### Which of the crystals of space group R-3m has the wanted elastic constant C13

The task is to find, among 10 crystals of space group R-3m, one with an elastic constant C13 of 57.0 GPa ± 5.0 GPa. Candidates are calculated one by one with SevenNet-l3i5 in SevenNet.

The table below gives the volume per atom of each candidate, taken from earlier calculations.

| candidate | volume per atom (Å³) |
|---|---|
| TaCrC2 | 9.9 |
| Zn2AuPtGe2 | 18.8 |
| CoPtSi4 | 14.2 |
| Ge3Sn3N8 | 12.0 |
| Zr2TiZn | 19.8 |
| Hf2Sn3O10 | 11.3 |
| MgMn2Ni4Si | 12.1 |
| NiIrSi4 | 14.6 |
| NbCrN2 | 9.7 |
| HgPbS2 | 24.3 |

Earlier results for crystals of space group R-3m show that a larger volume per atom mostly goes with a lower elastic constant C13. This guides the choice among the candidates. The search starts with Zn2AuPtGe2. The result is 64.5 GPa. The result is above the target, so a crystal with a larger volume per atom comes next. This is Zr2TiZn, with 19.8 Å³. Its result is 80.8 GPa. Zr2TiZn moved the result the wrong way despite its volume per atom. The volume per atom does not decide everything. The search continues. As the result is too high, we proceed to HgPbS2, whose volume per atom of 24.3 Å³ is larger. The calculation gives 55.0 GPa. This is the crystal sought. The search took three runs.